Searching crystals of space group Pm-3n for a target formation energy

Which of 12 crystals of space group Pm-3n has a formation energy of -0.17 eV/atom, within 0.04 eV/atom? We calculated the formation energy with PBE in CP2K 2026.2, one candidate at a time. We list below the mean nearest-neighbour distance of each candidate. The values come from earlier calculations.

```
candidate  mean nearest-neighbour distance (Å)
SrPt3O4                                 2.1621
Nb3In                                   2.7428
TiMo3                                   2.6018
Nb3Al                                   2.6736
Cr3Ge                                   2.3582
CaPt3O4                                 2.1357
Nb3Si                                   2.6312
Nb3Pb                                   2.7700
Ti3Pt                                   2.5976
MgO                                     2.0060
Nb3Sb                                   2.7313
GaMo3                                   2.5649
```

We guided the choice by a trend seen in earlier results for crystals of space group Pm-3n. Those with a larger mean nearest-neighbour distance mostly show a higher formation energy.

For Nb3Si, the first candidate, the formation energy is -0.36 eV/atom. To raise the result, we chose Nb3Al, whose mean nearest-neighbour distance is larger (2.6736 Å). This gives -0.18 eV/atom. The result lies within the tolerance. This crystal is the one sought for a target of -0.17 eV/atom, found after two runs.